Pressure required for a target mean nearest-neighbour distance in Hf2WSiO8 (Pm)

The question was at which pressure the mean nearest-neighbour distance of Hf2WSiO8 (Pm) reached 1.929 Å, within 0.001 Å. It was answered with vdW-DF-C09 calculations in SIESTA. Runs were available for 0, 1.5, 3 and 4.5 GPa, and only for these.

The search began at 0 GPa, which gave 1.932 Å.

1.5 GPa was run next and gave 1.929 Å. It lay on the side indicated by physics, since pressure usually brings the atoms closer together and the value so far had been too high.

This was within the tolerance, and the search ended after two runs.